## Finding a suitable formation energy among crystals that contain tantalum

Among 15 crystals that contain tantalum, we look for one with a formation energy of -2.6121 eV/atom, within 0.1000 eV/atom. The formation energy is calculated with SevenNet-l3i5 using SevenNet 0.13.0, for one candidate after another. For each candidate, the mean nearest-neighbour distance is known from earlier calculations:

```
candidate      structure  mean nearest-neighbour distance (Å)
Ta2NbPSe10          Pmm2                                 2.47
TaWN2              P-3m1                                 2.20
TaAl3             I4/mmm                                 2.73
TaVMoC3             P3m1                                 2.15
BaTa2Bi2O9        I4/mmm                                 2.13
KLiTa2O6              R3                                 2.03
Ta3W3C2N              P3                                 2.13
TaMo4               Fmmm                                 2.71
Ta3N5               Cmcm                                 2.01
TaNiSi      half-Heusler                                 2.44
TiTa2V5C4           P3m1                                 2.05
Ta2Co9Mo            R-3m                                 2.49
ScTaO4                Pc                                 1.99
Ta3WC4              C2/c                                 2.20
ScTaPb2S6          Fm-3m                                 2.64
```

The choice is guided by earlier results for crystals that contain tantalum. In these, a larger mean nearest-neighbour distance mostly comes with a higher formation energy.

For the first candidate, TaWN2, the formation energy is -0.5006 eV/atom. Too high. ScTaO4, with a smaller mean nearest-neighbour distance of 1.99 Å, comes next. It yields -3.1484 eV/atom. A straight line through the last two results puts the target at a mean nearest-neighbour distance of about 2.03 Å. Of the remaining candidates, KLiTa2O6 comes nearest, with 2.03 Å, and gives -2.6402 eV/atom. With this result the search ends: this crystal is the one that was looked for.